## Selecting among crystals that contain lead a crystal with a prescribed formation energy

From 9 crystals that contain lead, a crystal is to be identified whose formation energy is -0.515 eV/atom, within 0.080 eV/atom. The formation energy is obtained one candidate at a time from PBE calculations in Quantum ESPRESSO. Already known for all candidates is the mean atomic mass, listed in the table below.

```
candidate	mean atomic mass (u)
SrFe2PbO6 (P4/mmm)	50
Au3Pb2Sb3O8 (R32)	94
SiGe2Pb3 (P3m1)	132
TaPbAsO6 (P312)	62
GePb3C2 (P3m1)	120
Cs2PbCl6 (Fm-3m)	76
Ge2SnPb (P-4m2)	118
BaPbO3 (Imma)	79
Sc2Zn4CoPb4 (Pmm2)	113
```

Since earlier results for crystals that contain lead show that a higher mean atomic mass mostly accompanies a higher formation energy, this relation serves as a guide in choosing among the candidates.

Starting with Ge2SnPb, the calculated formation energy is 0.148 eV/atom.

The result lies above the target. The next choice is therefore Au3Pb2Sb3O8, whose mean atomic mass of 94 u is lower. Its result is -0.513 eV/atom.

This crystal is therefore the one sought, and the search ends.